At which strain along a shortest lattice vector under uniaxial stress does the minimum direct gap of Ga2SeS (single layer) come to 1.967 eV, within 0.010 eV? Calculations with PBE in GPAW answer this. The data set covers -1, 0, +1 and +2 % and no intermediate settings.

The first run, at -1 %, gives 2.211 eV. Starting from an end of the range produced a value that was too high, so all remaining candidates lie on one side. Next in line is +1 %, with a result of 2.047 eV. Drawing a straight line through the last two results puts the target near +2.0 %. The closest setting on offer, +2 %, gives 1.965 eV. That result is close enough to 1.967 eV, and the search stops after three runs.

Each run mentioned so far is given below, in order of execution.

| strain (%) | minimum direct gap (eV) |
|---|---|
| -1 | 2.211 |
| 1 | 2.047 |
| 2 | 1.965 |